The aim was to find the biaxial strain in the (111) plane at which the volume per atom of V3Si (Pm-3n) reached 12.732 Å³, within 0.009 Å³. Each run was an r2SCAN calculation in the unnamed code. The settings open to the runs were limited to -0.5, 0, +0.5 and +1 %.

The starting point was 0 %, where the value came out as 12.793 Å³. At this point the result was too high. It is known that stretching a crystal usually gives it more volume, so the search moved to -0.5 %. This gave 12.737 Å³. The result matched the target of 12.732 Å³ within the tolerance, and no further runs were made.